Effective electron mass as the selection criterion among crystals that contain gallium

Which of 9 crystals that contain gallium has an effective electron mass of 0.04 mₑ, within 0.01 mₑ? To answer this, PBE+D3 calculations in SIESTA 5.4.2 were run for one candidate at a time. Earlier calculations had already given the band gap for every candidate. These values are shown in the table.

| candidate | structure | band gap (eV) |
|---|---|---|
| Zn2GaAgO4 | P2/m | 0.60 |
| LiGaTe2 | I-42d | 1.67 |
| AlGa2InO6 | R3 | 2.35 |
| GaAgTe2 | I-42d | 0.33 |
| La2AlGaO6 | C2/m | 3.86 |
| AlGa4As5 | I-4 | 0.66 |
| AlGaInN3 | Cm | 1.32 |
| Al2GaInSiO8 | Cm | 2.28 |
| GaN | wurtzite | 1.83 |

The search drew on earlier results for crystals that contain gallium, in which a larger band gap mostly coincided with a larger effective electron mass. The first calculation, for LiGaTe2, returned 0.23 mₑ. Above target, so the search moved to a smaller band gap: Zn2GaAgO4 (0.60 eV) gave 0.35 mₑ. Zn2GaAgO4 did not follow the rule of thumb: its result moved away from the target. Factors besides the band gap played a part, and further candidates were calculated. Since the value exceeded the target, GaAgTe2 was chosen for its smaller band gap of 0.33 eV. Its result was 0.04 mₑ. This crystal met the target, so the search stopped here.